### Search among crystals of space group P-3m1 for a specified formation energy

This search concerns 15 crystals of space group P-3m1, of which one with a formation energy within 0.10 eV/atom of −1.91 eV/atom is to be found. Each candidate is evaluated separately in SIESTA with optB88-vdW.

For each candidate, the mean nearest-neighbour distance has been obtained in earlier calculations. These values are listed here.

```
candidate,mean nearest-neighbour distance (Å)
GeBi4Te7,3.1165
WMo3N4,2.1779
Al2InN3,2.1258
TaPtSe4,2.5970
Ga2Ge2Te5,2.8871
GeSb4Te7,3.0692
LuYAl2O6,1.9504
Ba3Hf2TiO9,2.2153
YScAl2O6,1.9427
Ga2Ge2Se5,2.6946
TaMo3N4,2.1841
Ba3HfTi2O9,2.1810
Y3Zn2Tl,3.0745
Ga2Ge2S5,2.5618
Rb2ZnNiCl6,2.6412
```

For crystals of space group P-3m1, earlier results indicate that the formation energy is mostly higher where the mean nearest-neighbour distance is larger. The candidates are chosen on this basis. The search begins with WMo3N4, giving −0.73 eV/atom. Since the value was above the target, YScAl2O6 was tried next, with a smaller mean nearest-neighbour distance of 1.9427 Å. The result was −3.59 eV/atom. Joining the last two results by a straight line, the target corresponds to a mean nearest-neighbour distance of approximately 2.0809 Å. The calculation for Al2InN3, the nearest remaining candidate at 2.1258 Å, gave −0.94 eV/atom. A linear estimate from the last two points places the target near a mean nearest-neighbour distance of 2.0588 Å. The closest remaining candidate is LuYAl2O6, at 1.9504 Å, which yielded −3.58 eV/atom. The range from 1.9504 Å to 2.1258 Å is indicated for the mean nearest-neighbour distance of the wanted crystal by the results so far and by the rule used to guide the search. No untried candidate is found in that range, so the search is closed without a result. The closest value obtained was that of Al2InN3, −0.94 eV/atom.